Finding the strain along a shortest lattice vector under uniaxial stress that gives V2O5 (single layer) a chosen band gap

Here the band gap of V2O5 (single layer) should come out at 1.950 eV, within 0.010 eV. The unknown is the strain along a shortest lattice vector under uniaxial stress. We search for it with PBE runs in VASP. The available settings are -1.5, 0, +1.5 and +3 %. No others can be run.

We start at 0 %. The result is 2.088 eV. The result lies above the target, and one run gives no direction. So we also run at +3 %, which gives 1.953 eV. This is within the tolerance, so the search ends.